This page follows a search among 11 crystals that contain titanium for a longitudinal speed of sound of 5.4 km/s, within 0.1 km/s. Each candidate gets its own MACE-MPA-0 calculation in MACE. For each candidate we already know the mean atomic mass, as listed below.

```
candidate            mean atomic mass (u)
TiCo2Ir (P4/mmm)                     89.5
TiZn2 (cubic Laves)                  59.5
TiTaCo2 (P4/mmm)                     86.7
BaSr2Ti3O9 (P-3m1)                   40.0
TiCo8Mo3 (P-4m2)                     67.3
ScTiFe2O6 (R3)                       30.1
HfTi3VN5 (Cm)                        44.3
HfTi2WO8 (Imm2)                      48.8
ZrHfTi2N4 (Pmmm)                     52.7
TiAlNi2 (Heusler)                    48.1
Ba2TiSnO6 (Fm-3m)                    53.7
```

Earlier results for crystals that contain titanium suggest a rule of thumb. If the mean atomic mass is higher, the longitudinal speed of sound is mostly lower, and this steers the search.

For ZrHfTi2N4, the first candidate, we get 7.4 km/s. Too high, so we pick TiCo2Ir, with a higher mean atomic mass of 89.5 u, and get 5.4 km/s. So this crystal is the one we look for, found after two runs.